# Screening crystals that contain tantalum by density of states near the Fermi level

This search looks for a crystal among 10 crystals that contain tantalum whose density of states near the Fermi level comes to 0.434 states/eV per atom, to within 0.009 states/eV per atom. Each is calculated in turn with PBE in GPAW. The crystal structures used here had been relaxed with rev-vdW-DF2. The table lists the known mean atomic mass of each candidate.

```
candidate   structure  mean atomic mass (u)
TaSi2C3          P3m1                    46
TaSnTe2S2       P-6m2                   103
TaSi3Ge2C2       P3m1                    54
TaWS4           P-6m2                    82
TaMoTe4         P-6m2                   131
TaFeSe4         P-6m2                    92
TaMoSe3S         P3m1                    91
TaWTe2Se2        P3m1                   130
TaWTe4          P-6m2                   146
TaMoTeSe3        P3m1                   107
```

Among crystals that contain tantalum, earlier results link a higher mean atomic mass to a higher density of states near the Fermi level in most cases. The search uses this to pick the next candidate. Starting with TaWS4, the density of states near the Fermi level comes out as 0.390 states/eV per atom. This lies below the target. A crystal with a higher mean atomic mass is tried next: TaFeSe4, at 92 u. The result is 0.676 states/eV per atom. Line through the last two results: mean atomic mass ≈ 84 u. Nearest candidate left is TaMoSe3S at 91 u. It gives 0.435 states/eV per atom. Match found after three runs: this is the crystal that was sought.